Locating a wanted minimum direct gap among crystals of space group R-3m

The task in this entry is to find, among 13 crystals of space group R-3m, one whose minimum direct gap is 4.08 eV within 0.10 eV. Each candidate is calculated separately with TASK in GPAW 26.7.0. The structures used here had been relaxed beforehand with r2SCAN, not with the method of the calculations themselves. Known beforehand is the mean atomic mass of each candidate. It is listed here.

```
candidate   mean atomic mass (u)
SrCN2                       31.9
Ge2SeS                      64.1
HfZnN2                      68.0
K4ZnAs2                     53.1
LiBiTe2                    117.8
SrHfN2                      73.5
Mg3ZnGe2O8                  29.4
Mg3ZnSn2O8                  36.0
LuTlSe2                    134.3
NaBiSe2                     97.5
CsLaS2                      84.0
MgGeN2                      31.2
TlBiSe2                    142.8
```

In earlier results for crystals of space group R-3m, crystals with a higher mean atomic mass mostly had a smaller minimum direct gap. I rely on this when picking the next candidate. A first calculation, for K4ZnAs2, gives a minimum direct gap of 2.73 eV. To bring the value up I take Mg3ZnGe2O8, whose mean atomic mass of 29.4 u is lower. It yields 4.16 eV. This crystal meets the target of 4.08 eV, so the search ends here.